### Finding the strain along [0001] under uniaxial stress that gives Sn3N4 (P6_3/m) a chosen transverse strain

Using PBE in the unnamed code, I searched for the strain along [0001] under uniaxial stress at which Sn3N4 (P6_3/m) has a transverse strain of 0.18 %, with a tolerance of 0.04 %. For this part of the report, the only settings that could be modelled were -1.5, -0.75, +0.75 and +1.5 %.

The search began with a run at −1.5 %, giving 0.40 %.

It is known that a crystal that is stretched in one direction usually shrinks across it. As the result up to this point was too high, this pointed towards −0.75 %, which gave 0.20 %. This is close enough to 0.18 % to meet the tolerance, and so the search ended.